For HfTiN (Pmn2_1), the volume per atom is to be brought to 13.39 Å³ within 0.02 Å³ by choosing the biaxial strain in the (010) plane. Runs use PBEsol in VASP 6.6.1. The available settings are -1.2, 0, +1.2 and +2.4 %, and no others.

The first run, at 0 %, gives 13.55 Å³. The value so far is too high. Since stretching a crystal usually gives it more volume, the next setting is -1.2 %, on the side this points to. It gives 13.40 Å³. That is within the tolerance, so the search ends here.